At which pressure does the maximum zone-centre phonon frequency without LO shift of Al2CoNi (P4/mmm) reach 389.63 cm⁻¹, within 4.00 cm⁻¹? Calculations with MACE-MPA-0 in MACE answer this. The calculations can be done at 0, 4, 8, 12 and 16 GPa only.

First, a run at 0 GPa. It gives 367.60 cm⁻¹. The search started from an extreme setting. That run gave a value that was too low. All remaining settings therefore lie on one side. The next choice was 8 GPa, which gave 408.39 cm⁻¹.

Drawing a straight line through the last two results gives about 4.3 GPa. The run at 4 GPa, the nearest setting, yields 388.84 cm⁻¹. This is close enough to the target of 389.63 cm⁻¹. The search stops here.